## Which of the crystals of space group Pmmm that contain ruthenium has the wanted net spin moment per atom

Calculations with PBEsol in Quantum ESPRESSO are used to search 8 crystals of space group Pmmm that contain ruthenium. The target is a net spin moment per atom of 0.136 μB, with a tolerance of 0.030 μB. One candidate is calculated at a time.

The table below gives the density of states near the Fermi level of each candidate, taken from earlier calculations.

```
candidate   DOS within 0.2 eV of the Fermi level (states/eV per atom)
TaCoNiRu                                                         0.90
Co3Ni2Ru                                                         1.26
TaAlCoRu                                                         0.65
Co3Cu2Ru                                                         1.05
TaCoAgRu                                                         0.65
Al4CoNi2Ru                                                       0.38
Fe2PdRu                                                          1.05
NiPtRhRu                                                         1.66
```

Among crystals of space group Pmmm that contain ruthenium, a higher density of states near the Fermi level mostly goes with a larger net spin moment per atom. We use this to guide the search.

1. First, NiPtRhRu is calculated. Its net spin moment per atom is 0.187 μB.
2. Too high. We move to a lower density of states near the Fermi level and select Co3Ni2Ru, with 1.26 states/eV per atom. There the value is 1.011 μB.
3. Against expectation, Co3Ni2Ru moved away from the target. The density of states near the Fermi level is a useful guide, but not a complete one. We proceed. Since the result is above the target, I picked TaAlCoRu, with a lower density of states near the Fermi level of 0.65 states/eV per atom, and got 0.156 μB.

With this result the target is met. The search ends here.